Among 9 crystals that contain aluminium, we look for one whose Young's modulus is 192 GPa, give or take 5 GPa, using MACE-MPA-0 in MACE to calculate one candidate after another. Earlier calculations supply one number per candidate, the volume per atom:

\begin{tabular}{lrr}
\hline
candidate & structure & volume per atom (Å³) \\
\hline
TaNbAl2O8 & Cm & 12.37 \\
Mg5Al3 & Amm2 & 20.18 \\
Al3Ga2InAs6 & P31m & 24.50 \\
Al8Cu3Ag & C222 & 15.68 \\
Al6Sb2As3P & Cm & 24.67 \\
Al2Ga2PN3 & P3m1 & 13.01 \\
Al8Cu2PtRu & C222 & 15.44 \\
AlGa & Aem2 & 19.79 \\
Al2InAsP2 & Cm & 23.32 \\
\hline
\end{tabular}

Within crystals that contain aluminium, earlier results link a larger volume per atom to a lower Young's modulus in most cases. That link steers the choice.

First up is Al6Sb2As3P, which gives 83 GPa.

That is too low, so the next candidate should have a smaller volume per atom: Al8Cu2PtRu, at 15.44 Å³. It gives 138 GPa.

The value falls short, which calls for a smaller volume per atom. Next comes TaNbAl2O8, with 12.37 Å³, and it yields 192 GPa.

The value lies within the tolerance, which makes this crystal the answer to the search.